Tuning the mean nearest-neighbour distance of Zn3Te2S (Cm) by biaxial strain in the (010) plane

Search over biaxial strain in the (010) plane for Zn3Te2S (Cm). Target mean nearest-neighbour distance: 2.4749 Å within 0.0030 Å. Each run is a PET-OMat-S calculation in UPET 0.3.1. The choice is limited to -3, -1.5, 0, +1.5 and +3 %. Runs at other settings are not possible.

Run 1, at −3 %: 2.4587 Å. Stretching a crystal usually moves its atoms apart. The value so far is too low. So 0 % is tried next. It gives 2.4896 Å. Drawing a straight line through the two latest runs points to about −1.4 %. So the next run is at −1.5 %, which gives 2.4747 Å. The value is within the tolerance. The target was 2.4749 Å. Runs made: three runs.

The runs described so far are collected in the table below, first to last.

\begin{tabular}{lr}
\hline
strain (\%) & mean nearest-neighbour distance (Å) \\
\hline
-3 & 2.4587 \\
0 & 2.4896 \\
-1.5 & 2.4747 \\
\hline
\end{tabular}